At which share of Ga replaced by Al does Ga3InSbAs3 (Cm) attain a lattice parameter b of 4.164 Å, within 0.001 Å? The question was addressed by a series of r2SCAN calculations in the unnamed plane-wave code. The runs are restricted to the settings 0, 33.3, 66.7 and 100 %.

The first run, at 33.3 %, gave 4.166 Å. Being above the target, this value calls for a second run to show which way to go. At 0 %, 4.164 Å was obtained. This lies within the tolerance, and the search was completed.